### Searching crystals that contain silicon for a target volume per atom

The task is to find, among 10 crystals that contain silicon, one with a volume per atom of 9.275 Å³, to within 0.600 Å³. Each candidate needs its own PET-OMAD-S calculation in UPET. Here is the known mean atomic mass of each candidate.

| candidate | structure | mean atomic mass (u) |
|---|---|---|
| CoNi2IrSi8 | R-3m | 49.43 |
| SiPb | NiAs type | 117.64 |
| MgSiSbAs | I2_12_12_1 | 62.27 |
| NbNiSi2Ge2 | C2 | 58.84 |
| Si2SnPbC2 | P3m1 | 67.68 |
| Si3Sn | P-4m2 | 50.74 |
| Si2B13 | R-3m | 13.11 |
| Co3NiSi8 | R-3m | 38.35 |
| ZnSiN2 | R-3m | 30.37 |
| Sc3CuAu2Si3 | Amm2 | 75.18 |

For crystals that contain silicon, previous calculations show that mean atomic mass and volume per atom mostly rise together. A higher mean atomic mass thus points to a larger volume per atom, and we choose accordingly.

The first candidate is Si3Sn, and its volume per atom comes out as 23.192 Å³.

Since the value exceeds the target, Si2B13 comes next, with a lower mean atomic mass of 13.11 u. It gives 9.001 Å³.

That matches the target of 9.275 Å³, and the search ends after two runs.